## Strain normal to the plane of Nb2Al3CuRu4 (Amm2) as a function of biaxial strain in the (010) plane

Target: a strain normal to the plane of 0.729 % within 0.100 % for Nb2Al3CuRu4 (Amm2). Variable: biaxial strain in the (010) plane. Calculations: PET-MAD-S 1.6, UPET. Runs can be made only at -1.6, -0.8, +0.8 and +1.6 %.

First result, at -1.6 %, is 1.361 %.

It is known that a crystal that is stretched in a plane usually gets thinner across it. With the value too high, the search moves to -0.8 %, which gives 0.681 %. This is close enough to the target, and the search ends here after two runs.